# Reaching a target band gap in LiH (rock salt) by varying the thickness of a film with (110) faces

The task is to find the thickness of a film with (110) faces that brings the band gap of LiH (rock salt) to 2.997 eV, within 0.020 eV. Each run is a PBE calculation in VASP. Only the settings 5.7, 8.5, 11.4 and 14.2 Å are open to us.

At 11.4 Å, the first run yields 3.074 eV. The value lies above the target. One point does not fix the direction. So we try 14.2 Å next, which gives 3.008 eV. That result is close enough to the target of 2.997 eV. The search stops here.